Selecting a crystal by density of states near the Fermi level from crystals of space group P-3m1

Which of 8 crystals of space group P-3m1 has a density of states near the Fermi level of 0.13 states/eV per atom, within 0.01 states/eV per atom? The density of states near the Fermi level is calculated with PBEsol in GPAW, one candidate at a time. The geometries used here had been relaxed with rev-vdW-DF2.

The mean atomic mass of each candidate is already known:

```
candidate  mean atomic mass (u)
VPt2Se6                     102
HfTiSe4                      90
CrTe2                       102
FeI2                        103
NaAgB2C2                     29
VSn2Se6                      85
InAgB2C2                     45
Zr2VSe6                      79
```

Earlier results for crystals of space group P-3m1 show that those with a higher mean atomic mass mostly have a higher density of states near the Fermi level. This guides the choice among the candidates. Starting with VPt2Se6, the result is 0.40 states/eV per atom. Too high, so the search moves to a lower mean atomic mass. The choice is VSn2Se6, with 85 u, which gives 0.39 states/eV per atom. The result is too high. A crystal with a lower mean atomic mass follows, Zr2VSe6 at 79 u, and gives 0.36 states/eV per atom. A linear estimate from the last two results points to a mean atomic mass of about 33 u. The closest remaining candidate is NaAgB2C2, at 29 u, which gives 0.13 states/eV per atom. Its result meets the target of 0.13 states/eV per atom within the tolerance, and the search among the crystals ends.